Target: a density of 8.01 g/cm³, within 0.20 g/cm³. Candidates: 14 crystals that contain lithium. Method: r2SCAN in GPAW, one candidate per run. The following table lists the candidates with their mean atomic masses, which are known beforehand.

| candidate | mean atomic mass (u) |
|---|---|
| LiGaGe (half-Heusler) | 49.8 |
| Na2Li2SeS (R3m) | 28.5 |
| LiBr (CsCl type) | 43.4 |
| LiSbSe2 (I4_1/amd) | 71.7 |
| Li2PtSb (F-43m) | 82.7 |
| Li2AgBi (F-43m) | 82.7 |
| Li2MgPb (P6_3/mmc) | 61.3 |
| LiCoIrSi (F-43m) | 71.5 |
| LiBiO3 (R-3c) | 52.8 |
| NaLiMg2F6 (Amm2) | 19.3 |
| Li6SbPTe8 (Amm2) | 75.9 |
| LiMg2Tl (Heusler) | 65.0 |
| LiTl (Fd-3m) | 105.7 |
| LiMg2Pd (Heusler) | 40.5 |

The selection uses a trend from earlier results for crystals that contain lithium: where the mean atomic mass is higher, the density is mostly higher.

The search starts with Li2MgPb, which gives 4.52 g/cm³. Below target. Next is LiTl, with a higher mean atomic mass (105.7 u). Result: 8.09 g/cm³. This crystal is the one sought, and the search ends.